Finding the biaxial strain in the (10-10) plane at which MgZnSe2 (R3m) has the desired volume per atom

The aim is to find the biaxial strain in the (10-10) plane at which the volume per atom of MgZnSe2 (R3m) comes to 25.02 Å³, within 0.04 Å³. Calculations with r2SCAN in the unnamed code are used for this. Runs can be carried out at the following settings only: 0, +0.8, +1.6 and +2.4 %.

A first run is made at 0 %. It gives 24.46 Å³.

As stretching a crystal usually gives it more volume, and the present result is too low, the setting +1.6 % lies on the appropriate side. Its run gives 24.90 Å³.

From a straight line through the last two points, about +2.04 % is expected to meet the target. The nearest setting is +2.4 %, and it gives 25.12 Å³.

No setting meets the tolerance. The target of 25.02 Å³ lies between the results for +1.6 % and +2.4 %, which are neighbouring settings, but neither result is close enough. The closer of the two is +2.4 %, with 25.12 Å³. A straight line between the two results reaches the target at about +2.04 %.